Among 10 single layers that contain chlorine, a crystal with an electron affinity of 4.955 eV, within 0.100 eV, was sought. Candidates were calculated one after another with r2SCAN in GPAW 26.7.0. The structures used here had previously been relaxed with PBEsol.

Before the search, the band gap of every candidate was available from earlier work, and these values were tabulated as follows.

| candidate | band gap (eV) |
|---|---|
| ZnGeCl6 | 3.06 |
| KBiCl4 | 3.08 |
| ZnPbCl6 | 2.14 |
| YClO | 5.69 |
| GaClO | 1.75 |
| LiBiCl4 | 3.28 |
| InClO | 3.36 |
| ZnSiCl6 | 4.40 |
| ZnCdCl4 | 4.90 |
| NaBiCl4 | 3.21 |

For single layers that contain chlorine, a larger band gap had mostly coincided with a smaller electron affinity in earlier results, so candidates were selected with this in mind.

The first candidate was YClO, whose electron affinity came out as 1.871 eV. The value fell short of the target, and ZnGeCl6, whose band gap of 3.06 eV was smaller, was calculated next. It gave 4.978 eV. This crystal therefore matched the target of 4.955 eV, and the search was complete after two runs.